Target: a density of 7.14 g/cm³ for LuSi2 (P6/mmm), within 0.01 g/cm³. Setting: biaxial strain in the (0001) plane. Method: PBE+D3 in Quantum ESPRESSO. The available settings are limited to 0, +0.5, +1 and +1.5 %.

We start at 0 %, which gives 7.22 g/cm³.

So far the result is too high, and stretching a crystal usually lowers its density. That points to +1 %, and the run there gives 7.14 g/cm³.

This is close enough to 7.14 g/cm³, and the search ends.